Among 10 crystals of space group P-3m1, one with an elastic constant C13 of 35.24 GPa, within 4.00 GPa, is sought. Calculations use r2SCAN+D3(BJ) in the unnamed plane-wave code, one candidate per run.

Candidate volumes per atom from earlier calculations are tabulated below.

```json
[
  {"candidate": "AlInCu2O4", "volume per atom (Å³)": 11.6},
  {"candidate": "ZrTeSe", "volume per atom (Å³)": 28.1},
  {"candidate": "ScInCu2O4", "volume per atom (Å³)": 13.0},
  {"candidate": "PtTeSe", "volume per atom (Å³)": 22.5},
  {"candidate": "ScGaAu2S4", "volume per atom (Å³)": 21.0},
  {"candidate": "ScGaAu2O4", "volume per atom (Å³)": 12.8},
  {"candidate": "GaInCu2O4", "volume per atom (Å³)": 12.1},
  {"candidate": "NbTeSe", "volume per atom (Å³)": 24.5},
  {"candidate": "ScGaAu2Se4", "volume per atom (Å³)": 24.3},
  {"candidate": "YI", "volume per atom (Å³)": 35.5}
]
```

Guide for crystals of space group P-3m1: a larger volume per atom mostly means a lower elastic constant C13, according to earlier results. First run: NbTeSe, giving 16.25 GPa. To raise the value, a crystal with a smaller volume per atom is taken: PtTeSe, at 22.5 Å³. Its result is 33.98 GPa. This crystal meets the target of 35.24 GPa within tolerance. The search ends after two runs.